The aim is to find the biaxial strain in the (0001) plane at which the maximum zone-centre phonon frequency without LO shift of Al2S3 (P6_1) reaches 478.2 cm⁻¹, to within 0.6 cm⁻¹. The maximum zone-centre phonon frequency without LO shift is calculated with PBE in the unnamed plane-wave code. Calculations are available only at the following settings: -1, 0, +1 and +2 %.

A first calculation at +2 % gives 477.0 cm⁻¹.

The first run was made at a setting at one end of the range, and its value was too low, so only settings on one side remain. The next run therefore uses 0 %, which gives 483.0 cm⁻¹.

The target lies between the results at 0 % and +2 %, so the next run is at +1 %, between the two. It gives 479.9 cm⁻¹.

The search ends without a suitable setting. The target of 478.2 cm⁻¹ lies between the results for the adjacent settings +1 % and +2 %, yet both fall outside the tolerance. The closer of the two is +2 %, with 477.0 cm⁻¹. A straight line between them reaches the target at roughly +1.6 %.